Calculations with PBEsol, performed in VASP 6.6.1, are used to find the strain along [11-20] under uniaxial stress that brings the uniaxial stress of NbMo3C2N2 (P3m1) to 3.66 GPa within 0.90 GPa. Runs are possible at -1.6, -0.8, +0.8 and +1.6 % only, and no other settings were considered.

The first calculation, at -1.6 %, gives -8.70 GPa. Because more stretching needs more tensile stress, and the current value is too low, the search was moved to -0.8 %. There, -4.30 GPa was obtained.

The straight line through the two latest values crosses the target at roughly +0.65 %. Accordingly, +0.8 % is chosen as the nearest available setting, and 4.24 GPa is obtained. The target value, 3.66 GPa, is thus reached within the tolerance, and the search was stopped.

In the following table, every run described above is reported in the order of execution.

| strain (%) | uniaxial stress (GPa) |
|---|---|
| -1.6 | -8.70 |
| -0.8 | -4.30 |
| 0.8 | 4.24 |